### Screening single layers for a wanted ionisation energy

Goal: an ionisation energy of 5.2 eV ± 0.1 eV among 8 single layers. Candidates are calculated one by one (PBE, Quantum ESPRESSO). Band gap for each candidate, from earlier calculations:

```
candidate	band gap (eV)
ZrPtSe4	0.22
NbReS4	1.24
CrPS4	0.87
BiSbBr6	2.55
As2S3	2.28
As4SeS5	2.17
MgZnCd2Cl8	4.10
MnBi2Te2Se2	0.62
```

Guide: for single layers, earlier results show a higher ionisation energy mostly where the band gap is larger. The first candidate is NbReS4, with an ionisation energy of 5.7 eV. To come down, the search turns to a smaller band gap: MnBi2Te2Se2 (band gap 0.62 eV) yields 5.2 eV. The answer is MnBi2Te2Se2, at 5.2 eV, found in two runs.